The task is to find, among 11 crystals of space group Pmm2, a crystal whose mean nearest-neighbour distance is 2.671 Å within 0.009 Å. I run r2SCAN in VASP 6.6.1 for one candidate after another.

The mean atomic mass is known for all candidates. The table below shows it.

```
candidate	mean atomic mass (u)
Co6NiRh	64.40
TaWMo2As4	107.05
ZnHgTeSe	118.14
In3AgSbAsSe2	100.87
RhIr	147.56
CoCuAgSn	87.26
Au2Pd2SnSb	141.21
Cu2AgSn	88.42
Al5GaAs6	54.51
TaNbC2	74.47
AlAgTeS	73.63
```

For crystals of space group Pmm2, a higher mean atomic mass has mostly gone with a larger mean nearest-neighbour distance in earlier results, and this guides my choice. For TaWMo2As4, the first candidate, I get a mean nearest-neighbour distance of 2.560 Å. The result is below the target. I therefore choose Au2Pd2SnSb, with a higher mean atomic mass of 141.21 u, and get 2.670 Å. That fits 2.671 Å within the tolerance, and the search ends after two runs.